**Selecting from crystals that contain lithium by band gap**

The question here is which of the 9 crystals that contain lithium comes to a band gap of 1.091 eV, to within 0.100 eV. Calculations are done one candidate at a time, with PBEsol in ABINIT. Values of formation energy from earlier calculations are listed for every candidate below.

```
candidate            formation energy (eV/atom)
K3LiCr2O8 (P-3m1)                        -2.069
LiNbO3 (R3c)                             -2.637
BaLi5 (P6/mmm)                            0.021
Li2Ta2PbO7 (I4/mmm)                      -2.506
Li4Mg (C2/m)                             -0.023
LiCuS (P-42m)                            -0.734
LiAgCl2 (R3m)                            -1.138
LiSbS2 (P3m1)                            -0.600
Li3AuO (Pm-3m)                           -1.173
```

Earlier work on crystals that contain lithium suggests that their formation energies and band gaps mostly move in opposite directions, a higher formation energy going with a smaller band gap. That guided the selection here.

LiSbS2 is calculated first and gives 0.442 eV. As the result falls short of the target, the next candidate has a lower formation energy. LiAgCl2 (-1.138 eV/atom) yields 2.222 eV. Taking the last two results as points on a straight line places the target at a formation energy near -0.796 eV/atom. With -0.734 eV/atom, LiCuS is the nearest remaining candidate. It gives 0.693 eV. The search was closed at this point. Its rule, together with the values found so far, narrows the formation energy of the crystal sought to between -1.138 eV/atom and -0.734 eV/atom. None of the candidates still untried lies within that range, and the closest result remains LiCuS's, at 0.693 eV.